Our task is to find the pressure at which HfS2 (CdI2 type) has a maximum zone-centre phonon frequency without LO shift of 359.06 cm⁻¹, within 2.00 cm⁻¹. We shall do this by running r2SCAN+D3(BJ) calculations in the unnamed code. Runs are possible at 0, 2, 4 and 8 GPa, and at no other settings in between or beyond these.

A first run at 0 GPa returns 335.97 cm⁻¹.
Our first run sat at one end of the range of settings, and the value it gave was too low. The only way forward is towards the other end, so we try 4 GPa next and obtain 358.12 cm⁻¹.
The result is close enough to the target value of 359.06 cm⁻¹, so no further runs are needed.